Among 9 crystals that contain zinc, we look for one whose formation energy is -1.70 eV/atom, to within 0.06 eV/atom. Each candidate is calculated separately with PBEsol, using VASP 6.6.1. Earlier calculations provide the mean nearest-neighbour distance of every candidate, which we collect here.

| candidate | structure | mean nearest-neighbour distance (Å) |
|---|---|---|
| Zn2SeS | Pmn2_1 | 2.35 |
| MgZnCd2Te4 | Pm | 2.72 |
| Zn3Pb5O8 | Imm2 | 2.10 |
| Zn6HgPbS8 | P3m1 | 2.38 |
| ZrZn | CsCl type | 2.85 |
| Ca3ZnO4 | Cmmm | 2.30 |
| MgZnCu2 | Heusler | 2.59 |
| MgZn4O5 | I-4 | 1.97 |
| Mg2Zn2SeS3 | R3m | 2.39 |

Earlier results for crystals that contain zinc show that those with a larger mean nearest-neighbour distance mostly have a higher formation energy. We use this to guide the choice of candidates. Our starting candidate is Mg2Zn2SeS3. Its formation energy turns out to be -1.06 eV/atom. The result is above the target. We therefore choose a candidate with a smaller mean nearest-neighbour distance, namely Zn3Pb5O8 at 2.10 Å, and obtain -1.12 eV/atom. This is too high, so we turn to a crystal with a smaller mean nearest-neighbour distance: MgZn4O5, whose mean nearest-neighbour distance is 1.97 Å. It gives -1.73 eV/atom. The result lies within the tolerance, which makes this the crystal sought. No further candidates need to be checked.